For CsCl (CsCl type), find the thickness of a film with (110) faces that gives a band gap of 4.571 eV, to within 0.005 eV. You compute each setting with PBE in GPAW. You start from structures that were already relaxed with LDA. Only the settings 8.4, 11.2, 14 and 16.8 Å are available for runs.

The search begins at 8.4 Å, which gives 4.443 eV. The first value is too low, and the setting behind it already lies at the edge of the range. The remaining candidates all lie on one side, and 11.2 Å comes next. It yields 4.535 eV. The value moved toward the target but did not reach it. You continue to 14 Å and get 4.559 eV. The result approaches the target without reaching it, so 16.8 Å comes next and gives 4.571 eV. That meets the target within the tolerance. The search ends here, after four runs.

The following table gathers the runs described above, in the order in which they ran.

<table>
<tr><th>thickness (Å)</th><th>band gap (eV)</th></tr>
<tr><td>8.4</td><td>4.443</td></tr>
<tr><td>11.2</td><td>4.535</td></tr>
<tr><td>14</td><td>4.559</td></tr>
<tr><td>16.8</td><td>4.571</td></tr>
</table>